Searching among crystals that contain indium for a chosen elastic constant C33

Among 12 crystals that contain indium, the search is for a crystal with an elastic constant C33 of 246 GPa, allowing 10 GPa. Each candidate's elastic constant C33 is computed in turn with SevenNet-0+D3(BJ) in SevenNet. For each candidate, the mean nearest-neighbour distance is already known from previous calculations:

| candidate | structure | mean nearest-neighbour distance (Å) |
|---|---|---|
| ScAlInN3 | P3m1 | 2.17 |
| In4BiSb3 | P-4m2 | 2.85 |
| AlGa3In2P6 | P3m1 | 2.39 |
| In4Se3S | P3m1 | 2.63 |
| In6BSb7 | R3 | 2.62 |
| AlGa2InO6 | P-3m1 | 1.97 |
| Ga2In2Se3S | P3m1 | 2.54 |
| LuGa2InO6 | P-3m1 | 2.00 |
| La2InFeO6 | R-3 | 2.11 |
| InSbTe2S | R3m | 2.86 |
| AlGaIn2Se6 | P-6m2 | 2.57 |
| La2TiInO6 | R-3 | 2.11 |

Previous results for crystals that contain indium reveal that the mean nearest-neighbour distance and the elastic constant C33 tend to move in opposite directions, those with a larger mean nearest-neighbour distance mostly having a lower elastic constant C33. This helps to narrow the search.

Beginning with In4BiSb3, the elastic constant C33 is found to be 52 GPa.

Since the value is too low, the next candidate should have a smaller mean nearest-neighbour distance. AlGa3In2P6, with 2.39 Å, gives 133 GPa.

The result falls short of the target, and the search turns to a smaller mean nearest-neighbour distance. The choice is La2InFeO6, at 2.11 Å, which yields 213 GPa.

The target should lie near a mean nearest-neighbour distance of 1.99 Å, by a straight line through the last two results. LuGa2InO6 has 2.00 Å, the nearest value left. The calculation gives 245 GPa.

This crystal is therefore the one sought, and the search ends here.